**Finding the right biaxial strain in the (001) plane for a target volume per atom in Zr2SiGeS2 (P-4m2)**

For Zr2SiGeS2 (P-4m2), I searched for the biaxial strain in the (001) plane that sets its volume per atom to 16.98 Å³, within 0.04 Å³, using PBEsol in CP2K. Only the following settings could be computed: -1.6, -0.8, 0, +0.8 and +1.6 %.

The first calculation, at 0 %, comes out at 17.07 Å³.
So far the value was too high. It is well established that stretching a crystal usually gives it more volume, so the next setting to try was -0.8 %, and it gave 16.88 Å³.
The search finishes without a match. The target of 16.98 Å³ falls between the results for the neighbouring settings -0.8 % and 0 %, yet both miss it by more than the tolerance. I would pick 0 %, at 17.07 Å³, as the closest, and a straight line between the two results crosses the target at roughly -0.38 %.